Target mean nearest-neighbour distance for ZrTiSi2 (Pmn2_1): a scan over biaxial strain in the (001) plane

At which biaxial strain in the (001) plane does ZrTiSi2 (Pmn2_1) have a mean nearest-neighbour distance of 2.5376 Å, to within 0.0010 Å? We address this with PET-OMat-S calculations in UPET. Calculations could be carried out at -1, -0.5, 0, +0.5 and +1 % and at no other settings.

Run one is at 0 %, with a result of 2.5436 Å. The result so far is too high. It is known that stretching a crystal usually moves its atoms apart. The next run therefore uses -0.5 %. It gives 2.5377 Å. This value meets the target of 2.5376 Å within the tolerance. The search is complete.